### Setting biaxial strain in the (001) plane to reach a chosen volume per atom in Ba4FeNiO8 (Pc)

The aim is to find the biaxial strain in the (001) plane at which Ba4FeNiO8 (Pc) attains a volume per atom of 17.327 Å³ (tolerance 0.020 Å³). Calculations with PBE in the unnamed code are used to answer this. Results can be obtained at 0, +0.75, +1.5 and +2.25 %. Intermediate or additional settings are not available.

The run at +2.25 % returns 17.456 Å³. At this stage the result is too high. It is known that stretching a crystal usually gives it more volume. The search therefore moves to +1.5 %, where the value is 17.317 Å³. This lies within the tolerance, and the search ends here.